## Finding a target elastic constant C12 among crystals of space group R3m that contain sulfur

This entry searches 13 crystals of space group R3m that contain sulfur for an elastic constant C12 of 22 GPa, within 1 GPa. Each candidate is calculated in turn with PBE+D3(BJ) in VASP 6.6.1.

Earlier calculations give the formation energy of each candidate. They are listed below.

```
candidate    formation energy (eV/atom)
SnSeS                             −0.20
InS                               −0.59
CeZrS2O2                          −2.54
Bi2Sb2Te3S3                       −0.31
BiPTe2S                           −0.08
BiAsTe2S                          −0.18
In2SeS                            −0.53
Mo2TeSeS2                         −0.71
CdSnS2                            −0.39
TaS2                              −1.17
MoS2                              −1.01
BiSbS3                            −0.40
HfTeS                             −1.08
```

Earlier results for crystals of space group R3m that contain sulfur show that a higher formation energy mostly goes with a lower elastic constant C12. This guides the choice of candidates.

InS is calculated first. It gives 25 GPa. Too high. BiSbS3 is chosen next for its higher formation energy of −0.40 eV/atom. The result is 27 GPa. The result for BiSbS3 moved away from the target, against the rule of thumb. The formation energy is not all that counts. To bring the value down toward the target, a crystal with a higher formation energy is chosen next: BiAsTe2S, at −0.18 eV/atom, which gives 22 GPa. That is close enough to 22 GPa. This crystal is the one looked for.